The task is to find, among 12 crystals of space group R-3m that contain selenium, a crystal whose density is 4.616 g/cm³ to within 0.100 g/cm³. Candidates are computed one by one with PET-MAD-S 1.6 in UPET 0.3.1.

The mean atomic mass is already known for every candidate and is listed below.

| candidate | mean atomic mass (u) |
|---|---|
| Mg2SeS | 40 |
| Zr4HfSe10 | 89 |
| Pb5SeS4 | 124 |
| Pb5Te3Se2 | 158 |
| Bi2Se3 | 131 |
| Mg5Te3Se2 | 66 |
| AgAsSe2 | 85 |
| Sc4Te2Se | 73 |
| LiSbSe2 | 72 |
| ZnSnSe2 | 86 |
| Pb4TeSe3 | 149 |
| Sn2SeS3 | 69 |

In earlier results for crystals of space group R-3m that contain selenium, candidates with a higher mean atomic mass have mostly had a higher density, which points the search in a useful direction.

We calculate Zr4HfSe10 first and obtain 6.603 g/cm³. The result lies above the target. We therefore move to Mg2SeS, with a lower mean atomic mass of 40 u, and obtain 3.475 g/cm³. Fitting a straight line to the last two results gives a mean atomic mass of about 58 u for the target. The best match left is Mg5Te3Se2, with 66 u, and it gives 4.601 g/cm³. Since the result lies within the tolerance, this is the crystal sought and no further candidates need checking.